### The in-plane stress of VPt4Ge (P-6m2) as a function of biaxial strain in the (0001) plane

The aim is the biaxial strain in the (0001) plane that brings the in-plane stress of VPt4Ge (P-6m2) to -10.1 GPa within 1.0 GPa. The calculations use PBEsol in VASP. Calculations are available only at -2.4, -1.2, +1.2 and +2.4 %.

A first run at +2.4 % returns 9.2 GPa.

The value so far is too high. Since more stretching needs more tensile stress, the next run used +1.2 %, which gave 4.8 GPa.

A straight line through the two most recent points meets the target near -2.9 %. The run at -2.4 %, the nearest possible setting, yields -10.7 GPa.

This value falls within the tolerance, and no further runs are needed.